The aim is to identify one of 11 crystals of space group P3m1 with an effective hole mass of 0.339 mₑ, accurate to 0.030 mₑ, and r2SCAN calculations in VASP are carried out candidate by candidate.

Previous calculations have established the band gap for each candidate, and the table that follows gathers these results.

| candidate | band gap (eV) |
|---|---|
| Cd7HgSe8 | 0.63 |
| ScGa2BN4 | 2.47 |
| KYMgH6 | 2.34 |
| MgBeHg2Te4 | 0.57 |
| Mg5Hg3SeS7 | 0.95 |
| AlGaInP3 | 1.51 |
| Mg4TiSiO8 | 5.00 |
| Zn6TeSe3S2 | 0.82 |
| Sc3GaIn4N8 | 1.16 |
| YAlBN3 | 1.95 |
| CaMg2AsP | 1.73 |

Since earlier results for crystals of space group P3m1 show that those with a larger band gap mostly have a larger effective hole mass, the band gap of each candidate offered a guide to where its effective hole mass would lie.

The first calculation, for AlGaInP3, returns 0.285 mₑ. Too low a result leads next to CaMg2AsP, whose band gap of 1.73 eV is larger, and the calculation gives 0.351 mₑ. As this result meets the target within the tolerance, this crystal is the one being looked for, and the search was complete after two runs.